### Finding the thickness of a film with (0001) faces that gives SiO2 (P3_221) the wanted mean nearest-neighbour distance

The aim here is to find the thickness of a film with (0001) faces at which the mean nearest-neighbour distance of SiO2 (P3_221) reaches 1.592 Å, within 0.001 Å. The calculations use SevenNet-l3i5 in SevenNet. The settings available for the runs were 7.3, 9.1, 10.9 and 12.7 Å, and no others.

The first run, at 12.7 Å, gives 1.606 Å. Because the starting setting was already at the edge of the range, a result that is too high leaves the search with only one direction to move in. Trying 10.9 Å next gives 1.603 Å. The step helped but fell short, so we push on to 9.1 Å. The result is 1.598 Å. We are closer, but not there yet, so we continue in the same direction to 7.3 Å, which gives 1.592 Å. Since the result now agrees with the target within the tolerance, no further runs are needed.